# Screening crystals of space group R3m for a given maximum zone-centre phonon frequency without LO shift

Which of 15 crystals of space group R3m has a maximum zone-centre phonon frequency without LO shift of 731 cm⁻¹, within 20 cm⁻¹? The maximum zone-centre phonon frequency without LO shift is calculated for one candidate at a time, with PET-MAD-S 1.6 in UPET 0.3.1.

The table below gives the known mean atomic mass of every candidate.

| candidate | mean atomic mass (u) |
|---|---|
| TiWBC | 64 |
| CdHgAsBr | 117 |
| ZnGeAsP | 61 |
| TiNbAlC | 45 |
| AlGaSbAs | 73 |
| Al3Ga4As7 | 63 |
| AlInSbN | 69 |
| Hg2AsCl | 128 |
| Mg3Hg2SeS4 | 68 |
| Al5As2P3 | 38 |
| Sc2Al2BN5 | 22 |
| In2AsN | 80 |
| CdRuP2 | 69 |
| AlSbPN | 48 |
| CoPtSeO | 87 |

In crystals of space group R3m, the mean atomic mass and the maximum zone-centre phonon frequency without LO shift mostly move in opposite directions, as earlier results show. Those with a higher mean atomic mass thus tend to have a lower maximum zone-centre phonon frequency without LO shift. This guided the search.

First, Hg2AsCl is tried. It gives a maximum zone-centre phonon frequency without LO shift of 198 cm⁻¹. This lies below the target. A lower mean atomic mass is needed. TiWBC has 64 u and gives 726 cm⁻¹. The crystal meets the condition. The search took two runs.